The question here is which biaxial strain in the (001) plane brings the density of PtSnS4 (P2/m) to 6.296 g/cm³ within 0.020 g/cm³. It is answered with PBE+D3(BJ) calculations in VASP. At settings other than -2, -1, 0, +1 and +2 %, no runs could be done.

Starting at 0 % gives a value of 6.107 g/cm³.

Up to this point the value was too low. It is known that stretching a crystal usually lowers its density, so the search moved to -2 % and obtained 6.302 g/cm³.

This meets the target within the tolerance, which ended the search.

An interpolation between the runs gives about -1.94 % as the setting for exactly 6.296 g/cm³.